Target: a minimum direct gap of 1.35 eV for MgZn2Sn3O6 (Pm), within 0.01 eV. Setting varied: biaxial strain in the (001) plane. Method: revPBE+D3(BJ) in SIESTA 5.4.2. Structure relaxation was done with PBE+D3(BJ) prior to the calculations listed here. The data set covers -1.5, -1, -0.5 and 0 % and no other settings.

First run: at 0 %, 1.61 eV. The first result, from an end setting, was too high. Settings on one side are all that is left. We try -0.5 % next. The result is 1.53 eV. By a straight line through the last two points, the target lies at about -1.62 %. Nearest setting: -1.5 %. Result: 1.36 eV. The result is within the tolerance, so no further run is needed.